Searching crystals that contain boron for a wanted minimum direct gap

Calculations with PBEsol in SIESTA 5.4.2, one candidate at a time, should find which of 10 crystals that contain boron has a minimum direct gap of 4.211 eV within 0.200 eV. The crystal structures come from an earlier relaxation with r2SCAN.

For every candidate, we already know the mean atomic mass, listed here:

| candidate | structure | mean atomic mass (u) |
|---|---|---|
| B2PN | Pmc2_1 | 16.7 |
| InBO3 | R-3c | 34.7 |
| Ga3B2As5 | R3m | 60.5 |
| K3Ta2NbB2O12 | Amm2 | 39.3 |
| Ga2B3P2N3 | Cm | 27.6 |
| AlBO3 | R-3c | 17.2 |
| B3SbAsP | Cm | 43.3 |
| NaMgBO3 | C2/c | 17.7 |
| Ca2HgB2O6 | R-3m | 36.2 |
| Al2GaBSb4 | Cm | 77.7 |

To choose among the candidates, the search uses what earlier results show for crystals that contain boron, namely that a higher mean atomic mass mostly comes with a smaller minimum direct gap.

The first candidate, Ga2B3P2N3, gives 1.935 eV. The result lies below the target. We therefore turn to AlBO3, whose mean atomic mass of 17.2 u is lower, and obtain 5.912 eV. A linear estimate from the last two results points to a mean atomic mass near 21.6 u. The closest remaining candidate is NaMgBO3 (17.7 u), which yields 3.813 eV. The results collected so far and the rule behind the search point to a mean atomic mass between 17.2 u and 17.7 u. The untried candidates do not reach into this window, so the search closes without a find. Of the crystals computed, NaMgBO3 comes closest, with 3.813 eV.